Which strain along [001] under uniaxial stress gives GaCuBTe4 (I-4) a density of 5.93 g/cm³, within 0.01 g/cm³? Runs with PBE in GPAW 26.7.0 are carried out until this is settled. Only the settings -3, -2, -1 and 0 % can be used in the calculations.

At 0 %, the calculation yields 5.87 g/cm³. The value obtained so far is too low. Since stretching a crystal usually lowers its density, the next run uses −2 %, which gives 5.93 g/cm³. Since this is within the tolerance, the search is complete.